Goal: a band gap of 2.362 eV, within 0.100 eV, among 10 crystals that contain sodium. Candidates are run singly with r2SCAN in VASP 6.6.1. Before the calculations, each structure was relaxed with PBE.

The candidates, with their known mean atomic mass:

| candidate | structure | mean atomic mass (u) |
|---|---|---|
| NaYSe2 | R-3m | 67.46 |
| Na2TaNbO6 | P4mm | 41.58 |
| Na2LiFeF6 | P-3m1 | 22.28 |
| Na2ScTa2O8 | P4/mmm | 44.68 |
| KNaNiF4 | I4mm | 28.11 |
| NaLaZr2O6 | Cm | 44.03 |
| Na2PdAs2 | Cmcm | 60.45 |
| Rb5NaSe3 | P-62m | 76.36 |
| NaLi2HfCuSe4 | P-42m | 66.09 |
| K3NaLi4S4 | P-43m | 24.69 |

The choice is guided by earlier results for crystals that contain sodium: where the mean atomic mass is higher, the band gap is mostly smaller. Starting with K3NaLi4S4, the calculated band gap is 3.212 eV. NaLaZr2O6 follows, chosen for its higher mean atomic mass of 44.03 u. Result: 3.986 eV. NaLaZr2O6 shifted the value the wrong way. Mean atomic mass does not account for everything here. NaLi2HfCuSe4 follows, chosen for its higher mean atomic mass of 66.09 u. Result: 2.483 eV. From a straight line through the last two points, the target lies at a mean atomic mass of roughly 67.87 u. NaYSe2, with 67.46 u, comes closest and gives 2.314 eV. The target is met within the tolerance, and this crystal ends the search.